Finding the share of As replaced by Sb that gives In3As2P (Pmm2) the wanted volume per atom

What we want is the share of As replaced by Sb at which In3As2P (Pmm2) has a volume per atom of 28.7 Å³, give or take 0.2 Å³. To find it, we run r2SCAN calculations in the unnamed plane-wave code. Here the choice is fixed in advance: a run is possible at 0, 25, 50, 75 and 100 % and at no other setting.

The first run, at 0 %, gives 27.5 Å³.

Because the first run used an extreme setting and undershot, every remaining candidate lies on the same side. Next up is 50 %, and it comes out at 29.6 Å³.

A straight line through the last two runs hits the target at about 29 %. The nearest available setting is 25 %, and there we get 28.6 Å³.

Close enough to 28.7 Å³, and the search ends after three runs.

Putting it all together, this table has each run in sequence, first to last.

| share replaced (%) | volume per atom (Å³) |
|---|---|
| 0 | 27.5 |
| 50 | 29.6 |
| 25 | 28.6 |